### Matching a wanted change in volume per atom within palladium-doped crystals

We look for a crystal with a change in volume per atom of 1.852 %, give or take 0.100 %, among 14 palladium-doped crystals. Each candidate is calculated in turn with PBEsol in Quantum ESPRESSO 7.5.

Earlier calculations provide the distance to the site's neighbours of every candidate, as summarized in the following table.

```
candidate  crystal structure                      defect  mean distance to neighbours (Å)
LiTaO3                   R3c  Pd-doped, cell of 40 atoms                            2.322
CuPt                    R-3m  Pd-doped, cell of 32 atoms                            2.661
Ag5Au                  P-3m1  Pd-doped, cell of 24 atoms                            2.853
MgO                rock salt  Pd-doped, cell of 54 atoms                            2.212
Fe7Co                  Im-3m  Pd-doped, cell of 32 atoms                            2.508
AlCoCu          half-Heusler  Pd-doped, cell of 24 atoms                            2.468
NiPtSi          half-Heusler  Pd-doped, cell of 24 atoms                            2.377
PbTe               rock salt  Pd-doped, cell of 32 atoms                            2.876
HfTiO4                P2_1/m  Pd-doped, cell of 24 atoms                            1.958
SrTiO3      cubic perovskite  Pd-doped, cell of 40 atoms                            1.970
Ni4As3Se5                 R3  Pd-doped, cell of 24 atoms                            2.506
TaCo2Ru               P4/mmm  Pd-doped, cell of 32 atoms                            2.627
YCo2B2                I4/mmm  Pd-doped, cell of 25 atoms                            2.124
Pt                       fcc  Pd-doped, cell of 27 atoms                            2.763
```

In palladium-doped crystals, as earlier results show, the change in volume per atom mostly decreases as the distance to the site's neighbours becomes larger. This served as our guide in the search.

The first candidate is Pd-doped Ag5Au, and its change in volume per atom comes out as −0.578 %. Too low, so we move to a smaller distance to the site's neighbours. The candidate Pd-doped LiTaO3 has 2.322 Å and gives 1.916 %. This crystal is the one the search was after. Finding it took two runs in total.